So for ZnGeO3 (C2/c), we're looking for the strain along [001] under uniaxial stress where the volume per atom comes out at 12.825 Å³, within 0.050 Å³. The runs are PBE, done in GPAW 26.7.0. Runs are possible at 0, +1.2, +2.4 and +3.6 %. That's the full list.

First run: 0 %. Result: 12.522 Å³. The last value was too low. We know stretching a crystal usually gives it more volume. That tells us the side to search. +1.2 % is next, and it gives 12.651 Å³. The straight line through the last two results reaches the target near +2.8 %. So next is +2.4 %, the closest we have. That gives 12.821 Å³. That is within the tolerance. We stop here.